## Crystals that contain oxygen screened for shear modulus

The task is to identify which of 14 crystals that contain oxygen has a shear modulus within 2 GPa of 67 GPa, calculating the shear modulus with SevenNet-l3i5 in SevenNet for one candidate at a time.

The table below lists the formation energy of every candidate, taken from earlier calculations.

| candidate | formation energy (eV/atom) |
|---|---|
| LiTaGeO5 (Pnma) | −2.32 |
| Mg2Sc3AlO8 (R-3m) | −3.17 |
| BaCaHf2O6 (Pmm2) | −3.33 |
| Zn3CuO4 (Cm) | −1.13 |
| Cd2GeSnO6 (R3) | −1.36 |
| Li2TaNbO6 (R3) | −2.59 |
| Rb2Sn2O5 (P4/mmm) | −1.46 |
| LuScAl2O6 (P2_1/c) | −3.12 |
| Sc2ZnO4 (spinel) | −2.91 |
| MgZn5O6 (Cm) | −1.64 |
| SrCaNb2O6 (Imm2) | −2.74 |
| Cd2ClOF (Cmme) | −1.36 |
| NbCu2BiO6 (R-3) | −1.31 |
| LaLuAl2O6 (P2_1/c) | −3.14 |

Among crystals that contain oxygen, a higher formation energy has mostly gone with a lower shear modulus in earlier results, and the search uses this as a guide. We start with Li2TaNbO6: 55 GPa. The result falls short of the target. Moving to a lower formation energy, we take LuScAl2O6 (−3.12 eV/atom), which gives 66 GPa. With this result the crystal in question is found, after two runs.